Goal of this workflow: a shortest interatomic distance of 1.424 Å (within 0.001 Å) for C (graphite), reached by adjusting the uniaxial strain along x. Each run is a PBEsol calculation in the unnamed code. Only the following settings are available for runs: -1.01, 0, +1.01, +2.64 and +5.31 %.

Running at 0 % first, we obtain 1.419 Å. So far the value is too low, and stretching a crystal usually moves its atoms apart. That points to +1.01 % as the next setting, and it gives 1.421 Å. A straight line through the last two runs reaches the target at about +2.5 %. The nearest available setting is +2.64 %, which gives 1.424 Å. This meets the target within the tolerance. The search took three runs in total.